# V (bcc): adjusting share of V replaced by Ta to reach a set lattice parameter a

The question was at which share of V replaced by Ta the lattice parameter a of V (bcc) reaches 3.29 Å, within 0.01 Å. We answered it with PBE calculations in ABINIT. Only the settings 0, 25, 50, 75 and 100 % were available for the runs.

A first run was made at 50 % and gave 3.17 Å. The value was below the target. Since the direction was not yet known, we tried 0 % next and got 3.00 Å.

Following a straight line through the last two points, the target should be reached near 85 %. We used 75 %, the nearest available setting, and obtained 3.25 Å. This moved toward the target without reaching it, so we continued to 100 %. The result was 3.32 Å. No setting met the target. 75 % and 100 % are neighbours among the available settings and their results bracket 3.29 Å, but neither was within the tolerance. The closest was 100 %, with 3.32 Å. A straight line between the two results reaches the target at about 89 %.